The task is to find the biaxial strain in the (110) plane at which the Drude plasma energy of Al2Pt (antifluorite) reaches 7.91 eV, within 0.02 eV. We answer this with PBEsol calculations in GPAW 26.7.0. The available settings are 0, +1.5, +3 and +4.5 %. Nothing in between can be computed.

The first setting is 0 %, which gives 8.01 eV.

The first run, at the outermost setting, gave a value that is too high. With that, the search can only move in one direction. Next comes +3 %, with a result of 7.85 eV.

A straight line through the last two runs reaches the target at about +1.9 %. The nearest setting available is +1.5 %, which gives 7.96 eV.

The target of 7.91 eV lies between the results for the neighbouring settings +1.5 % and +3 %, but neither result is within the tolerance. The closer of the two is +1.5 %, with 7.96 eV. A straight line between the two results reaches 7.91 eV at about +2.2 %.